Search for the pressure that gives TiPdGe (half-Heusler) a target volume per atom

The question is at which pressure the volume per atom of TiPdGe (half-Heusler) reaches 15.721 Å³, within 0.100 Å³. Calculations with PBEsol in Quantum ESPRESSO answer it. No runs can be made at settings other than 0, 5, 10 and 20 GPa.

The first run is made at 0 GPa. It gives 16.986 Å³. Status: the value is too high. Known relation: pressure lowers the volume per atom. Next setting: 5 GPa. Result: 16.462 Å³. A linear estimate from the last two runs gives about 12.1 GPa. The closest setting available is 10 GPa. The run there gives 16.018 Å³. The last step went the right way but not far enough. The next run is at 20 GPa, further on. It gives 15.291 Å³. The search ends without a match. The target, 15.721 Å³, falls between the results for 10 GPa and 20 GPa. These two settings are adjacent. Neither lies within the tolerance. The best result is 16.018 Å³, obtained with 10 GPa. Interpolating linearly gives about 14.1 GPa.